For NaAgO (half-Heusler), we searched for the biaxial strain in the (001) plane yielding a density of 5.77 g/cm³ within 0.02 g/cm³, with each run calculated at the PBEsol level in VASP 6.6.1. Runs can be carried out only at -2, -1, 0, +1 and +2 %, with no intermediate settings.

Starting at 0 %, we obtain 5.60 g/cm³. So far the value is too low. It is known that stretching a crystal usually lowers its density, and the search therefore continues with −2 %, for which we obtain 5.76 g/cm³. The result lies close enough to 5.77 g/cm³ to fall within the tolerance, and no further runs are needed.